From 11 crystals of two elements, a crystal with a mean nearest-neighbour distance of 2.6674 Å, within 0.0300 Å, is to be found. Candidates are calculated singly with HSE06 in the unnamed code. For each candidate, the known mean atomic mass is given in the following table.

| candidate | mean atomic mass (u) |
|---|---|
| MoP (WC type) | 63.5 |
| ZnS (wurtzite) | 48.7 |
| Ta2O5 (Pbam) | 63.1 |
| IrRu (P-3m1) | 146.6 |
| CrN (rock salt) | 33.0 |
| HfN (NiAs type) | 96.2 |
| GaN (wurtzite) | 41.9 |
| InN (wurtzite) | 64.4 |
| AlN (wurtzite) | 20.5 |
| HgS (rock salt) | 116.3 |
| Ta2O5 (Cmmm) | 63.1 |

Among crystals of two elements, a higher mean atomic mass has mostly been found together with a larger mean nearest-neighbour distance in earlier calculations, and the search is guided accordingly.

1. The first candidate is AlN, with a mean nearest-neighbour distance of 1.8861 Å.
2. This is too low, so a crystal with a higher mean atomic mass is taken next: HgS, with 116.3 u. It gives 2.7541 Å.
3. From a straight line through the two latest results, a mean atomic mass of about 106.7 u is expected. Of the remaining crystals, HfN (96.2 u) is nearest, giving 2.2638 Å.

The search is recorded as unsuccessful after three runs. The mean atomic mass of the wanted crystal should lie between 96.2 u and 116.3 u, as inferred from the results and the rule that guided the search. Among the untried candidates, none has a mean atomic mass in that range. Of the computed crystals, HgS came closest, at 2.7541 Å.